Locating a target minimum optical phonon frequency for Si2N2O (Cmc2_1) by varying the strain along [100] under uniaxial stress

The question is at which strain along [100] under uniaxial stress the minimum optical phonon frequency of Si2N2O (Cmc2_1) reaches 183.7 cm⁻¹, to within 0.7 cm⁻¹. Calculations with VASP at the PBE level are used to answer it. Calculations are, however, available only at -2, -1, 0, +1 and +2 %, so the answer must be drawn from these settings alone.

Starting at 0 %, one obtains 174.9 cm⁻¹. To learn how the value responds, a second calculation is carried out at +2 %, the first having come out too low. It yields 183.8 cm⁻¹. This falls within the tolerance, and the search concludes after two runs.